Searching among crystals of space group P4/mmm for a wanted formation energy

In this part I wanted to find out which of 10 crystals of space group P4/mmm has a formation energy of -0.46 eV/atom, within 0.10 eV/atom. I calculated the formation energy for one candidate at a time with MACE-MPA-0 in MACE. The table below lists the mean nearest-neighbour distance of each candidate, taken from earlier calculations.

```
candidate  mean nearest-neighbour distance (Å)
MnCo6Pt                                 2.5229
CuSiSb2                                 2.9662
KYHf2O6                                 2.2030
CeTiSO2                                 2.2133
TiAl2Cu                                 2.7180
Cs2IBr                                  3.8881
Sr2ZrHfO6                               2.2479
Ta3NbO8                                 2.1419
TiGaCo2                                 2.5372
ZrHf5N6                                 2.2564
```

For crystals of space group P4/mmm, earlier results suggest that the formation energy is mostly higher when the mean nearest-neighbour distance is larger. I used this rule to pick candidates.

The first candidate I calculated was CeTiSO2, and its formation energy came out as -2.58 eV/atom.

The value was too low. I therefore picked CuSiSb2, with a larger mean nearest-neighbour distance of 2.9662 Å, and got 0.42 eV/atom.

A straight line through the last two results puts the target at a mean nearest-neighbour distance of about 2.7453 Å. Of the candidates left, TiAl2Cu (2.7180 Å) comes nearest, and it gave -0.38 eV/atom.

So this is the crystal I was searching for, and I stopped at this point.